At what strain along [111] under uniaxial stress does BP (zinc blende) arrive at a maximum zone-centre phonon frequency without LO shift of 835.9 cm⁻¹, give or take 1.0 cm⁻¹? The search below answers this with PBE+D3(BJ) calculations in VASP. Runs are available at -1.5, -1, -0.5 and 0 % and at no other settings.

To begin with, a run at 0 % gives 821.0 cm⁻¹. The search began at the edge of the range, where the result turned out too low. That narrowed the options to settings on one side only, and the following run, with -0.5 %, gives 828.5 cm⁻¹. A straight line through the last two runs reaches the target at about -0.99 %. The nearest available setting is -1 %, which gives 835.5 cm⁻¹. That falls inside the tolerance, which brings the search to a close.